Which biaxial strain in the (001) plane gives the wanted maximum zone-centre phonon frequency without LO shift for GaSb (zinc blende)

The task is to find the biaxial strain in the (001) plane at which the maximum zone-centre phonon frequency without LO shift of GaSb (zinc blende) reaches 225.4 cm⁻¹, within 0.7 cm⁻¹. Calculations with PET-MAD-S 1.6 in UPET answer it. Only -2, -1, 0, +1 and +2 % can be used. Other settings are not available for runs.

First run: at 0 %, the value is 221.9 cm⁻¹.

The value is too low. With only one run, the right direction is unclear. The second run, at -1 %, gives 225.0 cm⁻¹.

This is within the tolerance. The search ends.